# Biaxial strain in the (0001) plane as a means of setting the maximum zone-centre phonon frequency without LO shift of ZnCdTe2 (P3m1)

At what biaxial strain in the (0001) plane does the maximum zone-centre phonon frequency without LO shift of ZnCdTe2 (P3m1) reach 183.40 cm⁻¹, within 0.60 cm⁻¹? We answer this with PBEsol calculations in GPAW. Runs are limited to -3, -1.5, 0, +1.5 and +3 %, and no intermediate settings are available.

At +1.5 %, the starting point, the result is 173.39 cm⁻¹. The value falls short of the target. Since one run alone does not indicate the direction, we try -1.5 % next and obtain 179.07 cm⁻¹. A linear estimate from the last two results places the target near -3.8 %. We therefore run at -3 %, the closest available setting, and obtain 183.08 cm⁻¹. This agrees with the target of 183.40 cm⁻¹ within the tolerance, and the search ends after three runs.